## Reaching a target volume per atom for InAgSe2 (R-3m) by varying the share of Se replaced by Te

Using VASP 6.6.1 with PBEsol, we search for the share of Se replaced by Te at which the volume per atom of InAgSe2 (R-3m) comes to 25.3 Å³ within 0.2 Å³. Runs can be carried out at 0, 16.7, 50, 83.3 and 100 % but not in between or beyond these settings.

The first run, at 0 %, gives 21.7 Å³.

With the first run already at an end of the range and its value too low, there was just one direction left to go. Moving that way to 50 % gave 23.9 Å³.

A linear estimate through the two most recent results points to about 82 %. At 83.3 %, the nearest setting available, we get 25.4 Å³.

With the result inside the tolerance around the target of 25.3 Å³, the search is complete.